Target band gap: candidates among crystals of 5 elements

The aim is to find, among 11 crystals of 5 elements, one with a band gap of 2.02 eV to within 0.08 eV. Each candidate is calculated in turn with rSCAN in VASP. Before these calculations, all structures were relaxed with a different method, PBE. We start from the mean atomic mass of each candidate, already available and shown below.

```json
[
  {"candidate": "ZrHfTi2N4O2 (P1)", "mean atomic mass (u)": 45},
  {"candidate": "ZrSiGe3SnN8 (Pm)", "mean atomic mass (u)": 41},
  {"candidate": "Al2In2BiSbAs2 (Pmm2)", "mean atomic mass (u)": 96},
  {"candidate": "ZnCuPd2Ir4B4 (P1)", "mean atomic mass (u)": 96},
  {"candidate": "SiGe3SnPbN8 (Pm)", "mean atomic mass (u)": 49},
  {"candidate": "YSc2Al2InN6 (C2)", "mean atomic mass (u)": 36},
  {"candidate": "Zr4Ti2NbMoSi8 (Cm)", "mean atomic mass (u)": 55},
  {"candidate": "Ba2Ti4SnPbO12 (Amm2)", "mean atomic mass (u)": 49},
  {"candidate": "Zn3GeTeSe2S (Pm)", "mean atomic mass (u)": 73},
  {"candidate": "LiFe3Co3Si2Ge2 (R3m)", "mean atomic mass (u)": 50},
  {"candidate": "Na2Pb6BiSbO12 (R-3)", "mean atomic mass (u)": 82}
]
```

In earlier results for crystals of 5 elements, the mean atomic mass and the band gap mostly moved in opposite directions, with a higher mean atomic mass matching a smaller band gap. This informs which candidate comes next.

Starting with Al2In2BiSbAs2, we obtain 0.00 eV. The value is short of the target, so we pick ZrHfTi2N4O2, whose mean atomic mass is lower at 45 u. The calculation gives 2.01 eV. This crystal falls within the tolerance and is therefore the match. The search took two runs.